Band gap of HfNiSi (half-Heusler) as a function of pressure

The question is which pressure brings the band gap of HfNiSi (half-Heusler) to 0.67 eV, within 0.01 eV. It is answered with PBE in Quantum ESPRESSO. Values are available at 0, 4, 8 and 16 GPa. Other settings have no entries.

The first run, at 8 GPa, gives 0.73 eV.

This is too high. One run does not show which way to go, so a second run is made at 16 GPa. It gives 0.77 eV.

By a straight line through the last two points, the target lies at about -4.0 GPa. Nearest setting: 0 GPa. Result: 0.67 eV.

That is within the tolerance. In total the search took three runs.

The following table gives every run in order.

| pressure (GPa) | band gap (eV) |
|---|---|
| 8 | 0.73 |
| 16 | 0.77 |
| 0 | 0.67 |